Search among crystals that contain hafnium for a given bulk modulus

Target: a bulk modulus of 86 GPa, within 4 GPa, among 11 crystals that contain hafnium. Calculations run one candidate at a time, with PET-OMat-S in UPET 0.3.1.

The candidates, with formation energy as known from earlier calculations:

| candidate | formation energy (eV/atom) |
|---|---|
| Hf2Sn2Te3Se4S (P1) | −0.53 |
| Hf3Co4Ni2Si6 (Fmmm) | −0.75 |
| HfTiGa4 (Pmmm) | −0.29 |
| Hf2Sn2PI (P4mm) | −0.28 |
| HfTaSi2 (Pmmm) | −0.32 |
| Hf3Ti3Al2C4 (P-3m1) | −0.80 |
| HfTaSi4 (F222) | −0.46 |
| Zr3Hf3C2N2 (Pm) | −1.16 |
| HfZn2Ge (P4/mmm) | −0.31 |
| HfTi3CN3 (Amm2) | −1.58 |
| HfFe4Mo (P6_3mc) | −0.11 |

For crystals that contain hafnium, earlier calculations found a lower bulk modulus mostly where the formation energy is higher. The next candidate is picked on that basis.

The search begins with HfTaSi4, whose bulk modulus is 160 GPa. That is too high, so the next candidate should have a higher formation energy: Hf2Sn2PI, with −0.28 eV/atom, which gives 87 GPa. That matches the target of 86 GPa within the tolerance. Search done after two runs.